The goal is a film height of 5.52 Å for Cr4S3Br4O (single layer), with a tolerance of 0.01 Å, and the setting we vary is the biaxial strain in its plane. Each run is a PBEsol calculation in GPAW 26.7.0. We can only run the calculation at a fixed set of settings, namely 0, +0.5, +1 and +2 %.

The first run, at 0 %, gives 5.60 Å. So the opening run was at the edge of the range, and it gave too high a value. There is no room to go further out, which means every remaining candidate is on one side. We take +1 % next and get 5.56 Å. Using a straight line through the two latest runs, we'd expect the target at about +2.00 %. We run the nearest setting, +2 %, and get 5.52 Å. So the result falls within the tolerance, and the search is finished after three runs.

For reference, here is every run in the order it was made.

| strain (%) | height (Å) |
|---|---|
| 0 | 5.60 |
| 1 | 5.56 |
| 2 | 5.52 |